**Share of I replaced by H needed for a given Young's modulus in NaI (rock salt)**

This entry records a search for the share of I replaced by H at which NaI (rock salt) attains a Young's modulus of 25.0 GPa to within 1.0 GPa, using PET-OMAD-S in UPET. For this question the available runs cover 0, 25, 75 and 100 % only.

The opening run is made at 75 % and comes out at 28.5 GPa. This is too high, and since a single run does not show which way to go, a second one is made at 0 %, giving 22.0 GPa.

A linear estimate from the last two results puts the target near 35 %, so the next run is at 25 %, the closest setting available, and gives 24.9 GPa. With this the result falls inside the tolerance, so no further runs are needed.